Using BEEF-vdW in VASP, the shear modulus is calculated for one candidate after another, in order to find which of 9 crystals that contain iron reaches 86 GPa within 2 GPa.

Earlier calculations give the following values of formation energy for the candidates.

\begin{tabular}{lrr}
\hline
candidate & structure & formation energy (eV/atom) \\
\hline
Fe2CoPb & F-43m & 0.38 \\
FeSn & CsCl type & 0.34 \\
ZnFeCo2 & Heusler & -0.04 \\
GaFeCo2 & Heusler & -0.23 \\
Fe2CoSn & F-43m & 0.02 \\
Fe2CoGe & F-43m & -0.15 \\
AlFe & CsCl type & -0.33 \\
InFeCo2 & Heusler & 0.07 \\
FeCo2Pb & Heusler & 0.34 \\
\hline
\end{tabular}

The choice is guided by earlier results for crystals that contain iron: where the formation energy is higher, the shear modulus mostly takes a smaller value.

The first crystal calculated is Fe2CoPb, with a result of 38 GPa.

To raise the result, the search moves to a lower formation energy: GaFeCo2, with −0.23 eV/atom, gives 86 GPa.

The search is thus complete: this crystal meets the requirement within the tolerance.